# Tuning the mean nearest-neighbour distance of BaSr2Ti3O9 (P-3m1) by biaxial strain in the (0001) plane

To find the biaxial strain in the (0001) plane at which BaSr2Ti3O9 (P-3m1) has a mean nearest-neighbour distance of 2.1330 Å within 0.0009 Å, runs at several settings are calculated with PBEsol in ABINIT 10.8.3. Calculations are available only at 0, +0.75, +1.5 and +2.25 %.

The first run, at +1.5 %, gives 2.1272 Å. The value found up to this point is too low. Stretching a crystal usually moves its atoms apart, so the search moves to +2.25 %, where the result is 2.1328 Å. The target is reached within the tolerance, and the search finishes here.